The entropy at 298 K across crystals of space group P4/mmm: a search for a set value

The task is to find which of 15 crystals of space group P4/mmm has an entropy at 298 K of 38 J/(K·mol of atoms), within 1 J/(K·mol of atoms). The entropy at 298 K is calculated for one candidate at a time with PET-OMAD-S in UPET 0.3.1.

For each candidate, the mean nearest-neighbour distance from earlier calculations is given in the following table.

<table>
<tr><th>candidate</th><th>mean nearest-neighbour distance (Å)</th></tr>
<tr><td>NbMo3</td><td>2.73</td></tr>
<tr><td>Y2SbP</td><td>2.94</td></tr>
<tr><td>IrRu</td><td>2.68</td></tr>
<tr><td>PdRh</td><td>2.70</td></tr>
<tr><td>BaSrTe2</td><td>3.40</td></tr>
<tr><td>Al2CoRu</td><td>2.52</td></tr>
<tr><td>Mg4GePb</td><td>2.82</td></tr>
<tr><td>AgRu3</td><td>2.64</td></tr>
<tr><td>AgPd</td><td>2.77</td></tr>
<tr><td>Al3Ag</td><td>2.82</td></tr>
<tr><td>BaCaS2</td><td>3.03</td></tr>
<tr><td>TiNbRu6</td><td>2.69</td></tr>
<tr><td>Ag2BrCl</td><td>2.77</td></tr>
<tr><td>NbWSi4</td><td>2.62</td></tr>
<tr><td>TaRh2Ir</td><td>2.73</td></tr>
</table>

For crystals of space group P4/mmm, earlier results indicate that the entropy at 298 K is mostly higher where the mean nearest-neighbour distance is larger. This trend is used to select the next candidate.

The search begins with TiNbRu6, which gives 33 J/(K·mol of atoms). Since the value falls short of the target, the search moves to a larger mean nearest-neighbour distance and takes Mg4GePb (2.82 Å). Its result is 34 J/(K·mol of atoms). A linear estimate from the last two results puts the target near a mean nearest-neighbour distance of 3.34 Å. The nearest remaining candidate is BaSrTe2 (3.40 Å), which yields 49 J/(K·mol of atoms). From the last two results, a linear estimate locates the target at a mean nearest-neighbour distance of about 2.97 Å. Y2SbP, at 2.94 Å, is the closest candidate left and gives 35 J/(K·mol of atoms). Joining the two latest results by a straight line gives a mean nearest-neighbour distance of roughly 3.04 Å for the target. Among those left, BaCaS2, with 3.03 Å, lies nearest. Its result is 38 J/(K·mol of atoms). The result agrees with the target of 38 J/(K·mol of atoms) within the tolerance, and this crystal is therefore the one that was sought.